Finding the biaxial strain in the (0001) plane that gives Sc2Ta2Al3 (P6/mmm) a target mean nearest-neighbour distance

We look for the biaxial strain in the (0001) plane at which Sc2Ta2Al3 (P6/mmm) has a mean nearest-neighbour distance of 2.7096 Å, within 0.0010 Å, using PBEsol calculations in VASP 6.6.1. Calculations are available only at the following settings: -1, -0.5, 0, +0.5 and +1 %.

Starting at +1 %, the run gives 2.7142 Å. The value so far is too high. Since stretching a crystal usually moves its atoms apart, the next run moves to +0.5 %, which gives 2.7099 Å. This meets the target: at +0.5 % the value is 2.7099 Å, after two runs.